The target is an effective hole mass of 0.21 mₑ for In2SeS (P-6m2), with a tolerance of 0.01 mₑ. Runs with r2SCAN+D3(BJ) in VASP are made at different values of the biaxial strain in the (0001) plane until it is met. Calculations are available only at -2, -1, 0, +1 and +2 %.

At +1 %, the first calculation gives 0.25 mₑ. The target lies below this value. A second run at +2 % is needed to see which way the value moves. It returns 0.21 mₑ. The target of 0.21 mₑ is thus met within the tolerance. The search ends after two runs.